Using PBEsol0 in PySCF 2.15.1, we calculate the band gap of 12 crystals that contain antimony one at a time until one comes to 2.09 eV, within 0.04 eV. Note for reference: the atomic positions and cells were relaxed with r2SCAN before these calculations were run.

The mean atomic mass is already known for every candidate and is listed below.

```
candidate,mean atomic mass (u)
Ga4SbAs3 (P-43m),78.18
InAlSb2 (P3m1),96.33
Al3Sb2As (P3m1),66.56
Al4SbAs3 (P-43m),56.81
B4SbAsP2 (Pmm2),37.73
Li2CuSb (F-43m),49.80
AlIn2SbAs2 (I-4m2),88.04
AlIn3Sb2As2 (C2),95.60
AlIn2SbP2 (I-4m2),73.39
AlIn2SbAs2 (Imm2),88.04
Al3InSbP3 (Pmm2),51.31
AlIn2SbP2 (Imm2),73.39
```

We choose with a rule drawn from earlier results for crystals that contain antimony: a higher mean atomic mass mostly means a smaller band gap. For the first candidate, AlIn2SbP2 (Imm2), the calculation gives 1.51 eV. Too low. The next candidate, B4SbAsP2, has a lower mean atomic mass (37.73 u) and gives 2.06 eV. That matches 2.09 eV within the tolerance, so this crystal is the one sought, found after two runs.